At which biaxial strain in the (001) plane does the in-plane stress of LaPbB12 (P4/mmm) come to 4.2 GPa, within 0.8 GPa? Calculations with PET-MAD-S 1.6, carried out in UPET 0.3.1, are used to answer this. Runs are possible at -2, -1, +1 and +2 %, and at no intermediate or other setting.

The first run, at −2 %, gives −7.8 GPa.

The current value is too low. It is known that more stretching needs more tensile stress, so the search continues with +1 %, which yields 3.8 GPa. This result is acceptable within the tolerance, which ends the search.